### Searching crystals of space group Pm-3m for a given shear modulus

Which of 14 crystals of space group Pm-3m has a shear modulus of 36.9 GPa, within 6.0 GPa? I calculate the shear modulus with PET-OMAD-S in UPET 0.3.1, one candidate at a time. Earlier calculations give the volume per atom of each candidate, listed in the table below.

| candidate | volume per atom (Å³) |
|---|---|
| YIn3N4 | 13.1 |
| La4Se3S | 26.8 |
| Cs3KH4 | 28.8 |
| CsNa3I4 | 41.2 |
| MgPb3S4 | 24.1 |
| Zr3TaC4 | 12.2 |
| Sc3InN4 | 11.5 |
| KNa3H4 | 16.2 |
| ZrNb3C4 | 11.4 |
| YGa3N4 | 11.0 |
| Pb4Se3S | 27.8 |
| Te3Se5 | 25.0 |
| YRh3C | 14.0 |
| Sc4Sb3As | 23.4 |

Earlier results for crystals of space group Pm-3m show that those with a larger volume per atom mostly have a lower shear modulus. I use this to guide my choice.

1. My first calculation is for YGa3N4, and it gives 123.2 GPa.
2. To bring the value down, I go to a crystal with a larger volume per atom: Te3Se5 (25.0 Å³). It gives 19.8 GPa.
3. The linear estimate from the last two results is a volume per atom of about 22.7 Å³. Among the remaining crystals, Sc4Sb3As with 23.4 Å³ is nearest, and its result is 38.7 GPa.

This candidate is the one I wanted, found after three runs.